The question is at which biaxial strain in the (001) plane the volume per atom of Cu3Ag3Sn2 (Pm) reaches 16.76 Å³, within 0.04 Å³. It is answered by calculations with MACE-MPA-0 in MACE. At settings other than -3, -1.5, 0, +1.5 and +3 %, no runs could be done.

A first run is made at +3 %. It gives 17.51 Å³.
It is known that stretching a crystal usually gives it more volume. With the current value too high, the search therefore moves to 0 %, where the result is 16.94 Å³.
Drawing a straight line through the two most recent results gives an estimate of about −0.9 %. At the nearest available setting, −1.5 %, the value is 16.75 Å³.
This lies within the tolerance, and the search ends after three runs.